# Finding a crystal with the wanted density among crystals that contain zirconium

Which of 11 crystals that contain zirconium has a density of 5.141 g/cm³, within 0.300 g/cm³? We calculate the density one candidate at a time with PBEsol in CP2K 2026.2. The mean atomic mass of each candidate is known beforehand and is shown below.

```
candidate	mean atomic mass (u)
Zr3HfS8 (Cmmm)	59.05
ZrTi2Pb3O9 (Cm)	63.50
BaSrZrSnO6 (Pmmm)	53.09
ZrTa2Si6 (C222)	69.07
ZrHf2TiO8 (I-42m)	52.01
ZrHf3 (Pmm2)	156.67
ZrO2 (P4_2/mnm)	41.07
ZrAu2 (I4/mmm)	161.72
Sr2ZrHfO6 (R3m)	54.09
PbZrO3 (P4mm)	69.28
ZrTa2Nb3N6 (C2/m)	67.99
```

Earlier results for crystals that contain zirconium show that those with a higher mean atomic mass mostly have a higher density, which helps choose where to look next.

1. The first candidate is PbZrO3, and its density comes out as 7.918 g/cm³.
2. Being too high, this points towards a lower mean atomic mass. The candidate ZrO2, with a mean atomic mass of 41.07 u, gives 5.305 g/cm³.

This is the crystal we were looking for, so the search stops here.